Finding a crystal with a given effective electron mass among crystals that contain arsenic

We are looking for an effective electron mass of 0.594 mₑ, within 0.020 mₑ, among 13 crystals that contain arsenic. The effective electron mass is calculated for one crystal at a time, with r2SCAN+D3(BJ)-ATM in the unnamed code.

Earlier calculations give the minimum direct gap for each candidate, as listed here.

```
candidate,minimum direct gap (eV)
In5As4P (I-4),0.332
AsPO4 (Cmcm),1.728
SrCa2As2 (P-3m1),2.295
Al2SbAs (P3m1),1.032
As4S3O3 (C2),2.796
In4As3P (Cmm2),0.371
CaInAsO (P6_3mc),1.336
In4AsP3 (P3m1),0.806
Ga5SbAs4 (Imm2),0.598
Al6As5P (P31m),2.418
CaAlAsO (P6_3mc),3.018
Al3AsP2 (P3m1),2.917
CaGaAsO (P6_3mc),2.279
```

This trend holds for crystals that contain arsenic in earlier results: a larger minimum direct gap mostly comes with a larger effective electron mass. It helps us decide which candidate to try.

Starting with In4As3P, we get 0.026 mₑ.

Being below the target, the result points to a larger minimum direct gap. For As4S3O3 (minimum direct gap 2.796 eV), the calculation gave 0.587 mₑ.

So this crystal is the one we were looking for.